The question addressed was which of 9 crystals that contain zinc attains a shear modulus of 85.8 GPa, within 2.0 GPa. The shear modulus was calculated successively for single candidates, using SevenNet-l3i5 with SevenNet.

The formation energy of each candidate is known from earlier calculations and is listed below.

```
candidate,formation energy (eV/atom)
Zn4Te3S (Pmm2),-0.53
ZnTe (wurtzite),-0.48
ZnCdHg4Te3Se3 (Cm),-0.29
ZnGe2O5 (Cmcm),-1.50
MgZnCdCuO4 (Pm),-1.31
Ca2ZnCdO4 (P4/mmm),-2.01
ZnCr4SiC2 (P-6m2),-0.20
Mg5Zn2O7 (Immm),-2.30
ZnGeSbP (I2_12_12_1),-0.07
```

In earlier results for crystals that contain zinc, candidates with a higher formation energy mostly showed a lower shear modulus. The search is directed accordingly.

The search was started with ZnCr4SiC2. Its shear modulus was found to be 51.4 GPa. The value falls short of the target. Accordingly, MgZnCdCuO4, whose formation energy is lower at -1.31 eV/atom, was calculated next and yielded 25.3 GPa. For MgZnCdCuO4, the deviation from the target increased, in contradiction to the rule of thumb. Factors other than the formation energy must contribute, and further candidates were considered. Since the last result was too low, a candidate with a lower formation energy was taken. For Ca2ZnCdO4 (-2.01 eV/atom), 61.7 GPa was obtained. A result below the target was obtained, so Mg5Zn2O7 was selected, having a lower formation energy of -2.30 eV/atom. The calculation gave 86.9 GPa. This crystal is therefore the one that was sought, and the search is ended.